We calculate the effective electron mass of 8 crystals of space group P-4m2 that contain antimony one after the other with PBE in VASP, until a value lies within 0.007 mₑ of 0.057 mₑ. Values of band gap from earlier calculations are available for all candidates and are shown in the following table.

```
candidate   band gap (eV)
LuSbN2F2            0.370
Al3Sb2As            0.750
Al4Sb3As            0.872
Na2MnZnSb2          0.374
Al3GaSb2P2          0.787
Al6BiSb5            0.904
Al4BiSb3            0.754
B4Sb3As             0.663
```

The search draws on a trend seen earlier for crystals of space group P-4m2 that contain antimony: a larger band gap mostly comes with a smaller effective electron mass. For Al3GaSb2P2, the first candidate, the effective electron mass comes out at 0.144 mₑ. The result exceeds the target. Moving to a larger band gap, we take Al6BiSb5 (0.904 eV), which gives 0.059 mₑ. This crystal meets the target of 0.057 mₑ, and the search stops here.